We look for a longitudinal speed of sound of 3.26 km/s, within 0.20 km/s, among 15 crystals of space group C2/m. Each candidate is calculated in turn with MACE-MPA-0 in MACE 0.3.16. Below, the candidates are listed with their known mean atomic masses.

| candidate | mean atomic mass (u) |
|---|---|
| Co3Cu | 60.1 |
| MgCd6O7 | 57.9 |
| La2YCu3O6 | 54.4 |
| TaNb2CN2 | 67.8 |
| Sn3Pb4Te7 | 148.4 |
| Pb5SeS4 | 124.3 |
| Zr2Si3GeN8 | 32.2 |
| Co3Bi2Te2 | 121.4 |
| AlInO3 | 38.0 |
| TiZnO3 | 32.2 |
| Co3Ni2Si10 | 38.3 |
| HfSi2Ge4SnO16 | 37.5 |
| LaLuS3 | 82.0 |
| Mg2GeSn2O8 | 37.4 |
| Fe3Ni2 | 57.0 |

To choose among the candidates, we use what earlier results show for crystals of space group C2/m: a higher mean atomic mass mostly comes with a lower longitudinal speed of sound.

For Zr2Si3GeN8, the first candidate, the result is 8.65 km/s.

The result is too high. We move to a crystal with a higher mean atomic mass, Sn3Pb4Te7 (148.4 u), which gives 2.99 km/s.

Since the value lies below the target, we take Pb5SeS4, whose mean atomic mass is lower at 124.3 u. Its result is 3.29 km/s.

That matches the target 3.26 km/s within the tolerance, and the search ends after three runs.